I wanted one of 16 films with (100) faces with a work function of 4.014 eV, within 0.080 eV. The candidates were calculated one by one with r2SCAN+rVV10 in the unnamed plane-wave code. Here is the mean nearest-neighbour distance for each candidate, taken from earlier calculations:

| candidate | crystal structure | film | mean nearest-neighbour distance (Å) |
|---|---|---|---|
| NiSn(100) | Pnma | 8.8 Å | 2.5129 |
| NiAsO4(100) | I4_1md | 9.3 Å | 1.8037 |
| NiSi(100) | Pmmn | 13.3 Å | 2.2980 |
| ZrTi5N6(100) | C2/m | 12.8 Å | 2.0858 |
| ThCoSi3(100) | I4mm | 8.3 Å | 2.3941 |
| NiRuGe2(100) | P2_1 | 9.5 Å | 2.4050 |
| TaWMo(100) | I4mm | 7.9 Å | 2.6300 |
| GaNi7P2(100) | I4/mmm | 7.2 Å | 2.2311 |
| Al6Co(100) | – | 9 Å, Al at the surface | 2.4484 |
| La2Ni2Sn(100) | P4/mbm | 7.5 Å | 2.5826 |
| NiPdSi2(100) | Pmn2_1 | 10.1 Å | 2.2939 |
| Ru3W3S2O10(100) | – | 10 Å, S at the surface | 1.9690 |
| Al5CoRu(100) | – | 9 Å, Ru at the surface | 2.4607 |
| V8N(100) | P4_2/mnm | 4.3 Å | 2.1534 |
| Hf2TaSi2(100) | P4/mbm | 10.2 Å | 2.5737 |
| Ti2In5(100) | P4/mbm | 9.9 Å | 2.8929 |

Looking at earlier results for films with (100) faces, those with a larger mean nearest-neighbour distance tend to have a smaller work function. I used that to pick candidates. Starting with NiSi(100), the calculated work function is 4.914 eV. That's too high, so next is a crystal with a larger mean nearest-neighbour distance: NiSn(100), at 2.5129 Å. It gives 4.655 eV. That's above the target. Next is TaWMo(100), whose mean nearest-neighbour distance is larger at 2.6300 Å, and it gives 4.157 eV. Too high. Moving to a larger mean nearest-neighbour distance, the next candidate is Ti2In5(100) (2.8929 Å), which gives 3.943 eV. This one meets the target of 4.014 eV, so the search ends here after four runs.